Which of 17 crystals of space group Cmmm has a minimum direct gap of 1.13 eV? A deviation of up to 0.20 eV is accepted. The minimum direct gap is computed with HSE06@PBE in GPAW 26.7.0, for one crystal after another. The calculations start from structures that had already been relaxed with PBEsol.

The search uses the known mean atomic mass of each candidate, given below.

| candidate | mean atomic mass (u) |
|---|---|
| GeSnO4 | 42.6 |
| ZrSiGe2O8 | 32.7 |
| KAlF4 | 23.7 |
| BaSrZr2O6 | 50.3 |
| NbInO4 | 45.3 |
| SiTeO4 | 36.6 |
| LuNbO4 | 55.3 |
| Na6ICl5 | 36.8 |
| Na3TaNb2O9 | 38.6 |
| MgCd3S4 | 61.2 |
| SiGe2PbO8 | 42.4 |
| K6ICl5 | 44.9 |
| HfSiGe2O8 | 40.0 |
| Li6ICl5 | 28.8 |
| TlBiCl4 | 92.5 |
| GeSn3O8 | 46.4 |
| Cs2Sn2BrCl5 | 76.0 |

Earlier results for crystals of space group Cmmm show that those with a higher mean atomic mass mostly have a smaller minimum direct gap. This guides the choice of candidates. GeSn3O8 is calculated first. It gives 2.68 eV. The value is too high. MgCd3S4 is calculated next, because its mean atomic mass of 61.2 u is higher. The result is 1.09 eV. This is the crystal the search was looking for. It was found after two runs.